Which of 11 crystals of space group Cm that contain lead has a formation energy of 0.21 eV/atom, within 0.04 eV/atom? I calculate the formation energy with PET-OMAD-S in UPET, one candidate at a time. The mean nearest-neighbour distance of each candidate is known from earlier calculations and is listed below.

<table>
<tr><th>candidate</th><th>mean nearest-neighbour distance (Å)</th></tr>
<tr><td>GeSnPb3C3</td><td>2.29</td></tr>
<tr><td>ZnPbS2</td><td>2.41</td></tr>
<tr><td>Sn5Pb5Te4S6</td><td>2.88</td></tr>
<tr><td>Si3Ge3Pb2</td><td>2.46</td></tr>
<tr><td>CdPbS2</td><td>2.76</td></tr>
<tr><td>SiSnPb</td><td>2.55</td></tr>
<tr><td>Pb7Te3Se3S</td><td>3.03</td></tr>
<tr><td>SiPb2C</td><td>2.22</td></tr>
<tr><td>Ge2Pb2C</td><td>2.32</td></tr>
<tr><td>Si4GeSnPbC5</td><td>2.00</td></tr>
<tr><td>Pb6Se5S</td><td>2.94</td></tr>
</table>

For crystals of space group Cm that contain lead, earlier results link a larger mean nearest-neighbour distance to a lower value of formation energy in most cases. I pick candidates with this in mind.

For Pb7Te3Se3S, the first candidate, the formation energy comes out as -0.45 eV/atom. That is too low, so I take a crystal with a smaller mean nearest-neighbour distance next: SiSnPb, whose mean nearest-neighbour distance is 2.55 Å. It gives 0.23 eV/atom. That matches the target of 0.21 eV/atom within the tolerance, and I stop after two runs.